Using VASP with TPSS, we search for the biaxial strain in the (111) plane that brings the density of Mg3ZnTe4 (P-43m) to 4.199 g/cm³ within 0.010 g/cm³. Only the settings -2, -1, 0, +1 and +2 % are admissible for the calculations.

At 0 %, the initial calculation yields 4.095 g/cm³.

The value obtained so far is too low. It is known that stretching a crystal usually lowers its density, so the search moves to -1 % and obtains 4.146 g/cm³.

From a straight line through the last two runs, the target lies near -2.0 %. Running at the nearest setting, -2 %, yields 4.198 g/cm³.

The result is close enough to the target of 4.199 g/cm³, so no further runs are needed.

For reference, each run is listed below in order of execution.

```
strain (%),density (g/cm³)
0,4.095
-1,4.146
-2,4.198
```